**Reaching a target density in In4GeTe6S (P-3m1) by varying the biaxial strain in the (0001) plane**

Goal: a density of 6.42 g/cm³ for In4GeTe6S (P-3m1), within 0.01 g/cm³, by choosing the biaxial strain in the (0001) plane. Method: rev-vdW-DF2, run in Quantum ESPRESSO 7.5. Only the settings -3, -2, -1 and 0 % are open to us.

The starting point is -1 %. There the value is 6.32 g/cm³. At this point the value is too low. A known fact helps here: stretching a crystal usually lowers its density. It points the search toward -2 %. The value for -2 % is 6.36 g/cm³. The last two runs define a straight line. That line hits the target at roughly -3.5 %. The run at -3 %, the nearest setting, gives 6.42 g/cm³. This falls within the tolerance. No further runs are needed.